# Screening of crystals of space group P3m1 that contain iodine for a chosen effective electron mass

The task was to identify, among 10 crystals of space group P3m1 that contain iodine, a crystal with an effective electron mass of 0.196 mₑ ± 0.010 mₑ. I calculated candidates one by one using PBE+D3(BJ) in VASP 6.6.1.

I start from the band gap of the candidates, which earlier calculations have already determined. The values are listed below.

```json
[
  {"candidate": "Mg2IBr3", "band gap (eV)": 3.0},
  {"candidate": "Bi2Te2ICl", "band gap (eV)": 1.0},
  {"candidate": "Be2PI", "band gap (eV)": 1.5},
  {"candidate": "MgZnAsI", "band gap (eV)": 0.6},
  {"candidate": "Sn2I3Br", "band gap (eV)": 1.7},
  {"candidate": "As2Te2ICl", "band gap (eV)": 0.7},
  {"candidate": "Sb2Te2ICl", "band gap (eV)": 0.6},
  {"candidate": "Be2AsI", "band gap (eV)": 1.2},
  {"candidate": "Sr2I3Br", "band gap (eV)": 3.8},
  {"candidate": "Ag3AuI4", "band gap (eV)": 1.0}
]
```

For crystals of space group P3m1 that contain iodine, earlier results show that a larger band gap mostly goes with a larger effective electron mass, and I choose the next candidate on that basis.

I started with Be2PI and obtained 0.480 mₑ.

The result is above the target. Next came Sb2Te2ICl, with a smaller band gap of 0.6 eV, which gave 0.190 mₑ.

That matches the target of 0.196 mₑ within the tolerance, so this is the crystal I was after.